# Finding the isotropic strain that gives BN (wurtzite) a chosen energy above the undeformed crystal

For BN (wurtzite), I searched for the isotropic strain that gives an energy above the undeformed crystal of 34 meV/atom within 3 meV/atom, using calculations with LDA in the unnamed code. My calculations are limited to the settings +0.6, +1.2, +1.8, +2.4 and +3 %.

My first run, at +3 %, gave 54 meV/atom. The value so far was too high. Since the energy rises as the crystal is deformed further, I moved to +2.4 %, which gave 35 meV/atom. The result is within the tolerance, which ended the search after two runs.